Search over pressure for a target minimum direct gap in Lu2ScAlO6 (I4/m)

We have been determining, by calculation with PBEsol in GPAW, which pressure gives Lu2ScAlO6 (I4/m) a minimum direct gap of 3.532 eV to within 0.010 eV. Only the settings 0, 4, 8 and 16 GPa were available for runs, and no values between them have been computed.

At 0 GPa, the first calculation returned 3.620 eV. After the first run, made at an extreme of the range, came out too high, the direction of the search was fixed, and the following run at 8 GPa produced 3.554 eV. The value moved toward the target but did not reach it, so we pushed on to 16 GPa and obtained 3.497 eV. With the neighbouring settings 8 GPa and 16 GPa bracketing the target of 3.532 eV but neither result within the tolerance, the search concluded without success. Of the two, 8 GPa came nearest, at 3.554 eV. Linear interpolation between them gives an estimate of about 11.1 GPa.

The runs discussed in this report are summarised below, arranged in the order in which they were performed.

```
pressure (GPa)  minimum direct gap (eV)
0                                 3.620
8                                 3.554
16                                3.497
```